Search among crystals that contain boron by formation energy

This section searches 13 crystals that contain boron for one with a formation energy of -0.21 eV/atom, within 0.03 eV/atom, calculating one candidate at a time with PBEsol in the unnamed plane-wave code.

Known values of mean nearest-neighbour distance, from earlier calculations, are collected in the table below for all candidates.

| candidate | structure | mean nearest-neighbour distance (Å) |
|---|---|---|
| TaSiB2 | R-3m | 2.2052 |
| AlInBN3 | P3m1 | 1.7565 |
| AlInBAs3 | Imm2 | 2.3333 |
| Mn5B2 | C2/c | 2.0376 |
| TaNbB2 | P-6m2 | 2.2077 |
| TaB2 | P6_3/mmc | 1.9513 |
| Sc3B5As7P | Pm | 2.1260 |
| MnFe3Co4B4 | Amm2 | 2.0987 |
| Ga3BP3N | Cm | 1.9843 |
| ThLaRu6B4 | P6/mmm | 2.3328 |
| B3P2N | Cmc2_1 | 1.7076 |
| AlBAs2 | P3m1 | 2.1790 |
| ZrNb3B8 | P6/mmm | 2.0054 |

Among crystals that contain boron, a larger mean nearest-neighbour distance has mostly gone with a higher formation energy in earlier results, and the search uses this as a guide.

The first candidate is Mn5B2, with a formation energy of -0.33 eV/atom. Since the result is too low, the next candidate has a larger mean nearest-neighbour distance. MnFe3Co4B4, with 2.0987 Å, gives -0.36 eV/atom. For MnFe3Co4B4, the value moved the wrong way despite the mean nearest-neighbour distance, which shows that the mean nearest-neighbour distance does not decide everything. The search continues from here. The next candidate, TaSiB2, has a larger mean nearest-neighbour distance (2.2052 Å), as the last result was too low. It gives 0.28 eV/atom. A straight line through the last two results puts the target at a mean nearest-neighbour distance of about 2.1237 Å. Of the candidates left, Sc3B5As7P comes nearest (2.1260 Å), and it gives -0.24 eV/atom. With this crystal found, the search is complete after four runs.